**Matching a set energy above the bulk within a group of sheets that contain tungsten**

Goal: an energy above the bulk of 0.60 J/m² ± 0.01 J/m² among 12 sheets that contain tungsten. Candidates are calculated one by one (PBE+D3(BJ), the unnamed code). Known mean nearest-neighbour distances of the candidates, from earlier calculations:

| candidate | form | mean nearest-neighbour distance (Å) |
|---|---|---|
| WTeS | single layer | 2.507 |
| NbWTe4 | 4 layers | 2.732 |
| VWS4 | 4 layers | 2.356 |
| WS2 | single layer | 2.411 |
| WMoSe4 | 2 layers | 2.531 |
| W2Se3S | 2 layers | 2.470 |
| Re2WMo2S10 | 2 layers | 2.381 |
| WMo2S6 | single layer | 2.405 |
| ReW2MoS8 | 2 layers | 2.402 |
| Cu2WP2Cl2 | 2 layers | 2.274 |
| TaWSe4 | 2 layers | 2.552 |
| W4S3O5 | 2 layers | 2.125 |

Guide: for sheets that contain tungsten, earlier results show a higher energy above the bulk mostly where the mean nearest-neighbour distance is larger. Start with Cu2WP2Cl2: 0.45 J/m². The result is too low. TaWSe4, with the larger mean nearest-neighbour distance of 2.552 Å, follows and gives 0.63 J/m². Linear estimate from the last two results: mean nearest-neighbour distance about 2.506 Å. Closest remaining: WTeS at 2.507 Å, result 0.51 J/m². The last two results, joined by a straight line, point to a mean nearest-neighbour distance near 2.541 Å. WMoSe4, at 2.531 Å, comes nearest and gives 0.59 J/m². So this crystal is the one sought.